Using PBEsol in VASP 6.6.1, I searched for the pressure at which VPtTe4 (P2/m) has a maximum atomic spin moment of 1.54 μB, within 0.01 μB. Keep in mind that calculations could only be done for 0, 2, 4, 6 and 8 GPa.

First try: 0 GPa, which gives 1.56 μB.

With the first run at the end of the range already too high, the search could only move one way. Running 4 GPa gave 1.51 μB.

Drawing a straight line through the last two points puts the target near 1.6 GPa. At 2 GPa, the closest setting available, the result is 1.54 μB.

With that, the target is met within tolerance and no further runs are needed.